**Adjusting share of Y replaced by In to reach a target band gap in Y3AlO6 (R3)**

At which share of Y replaced by In does Y3AlO6 (R3) have a band gap of 3.22 eV, to within 0.20 eV? Calculations with HSE06@PBE in GPAW are used to answer this. All structures come from an earlier relaxation with r2SCAN. We can run the calculations at 0, 33.3, 66.7 and 100 %, and at no other settings.

The first run, at 0 %, gives 6.36 eV. Starting from an end setting gave a result that is too high. The search therefore proceeds in the one direction left open, to 33.3 %, where the result is 5.47 eV. Not far enough yet. Continuing in the same direction to 66.7 % gives 3.90 eV. Next comes 100 %, further along the same direction, because the last step was too small. The result is 3.33 eV. With this result inside the tolerance, no further runs are needed.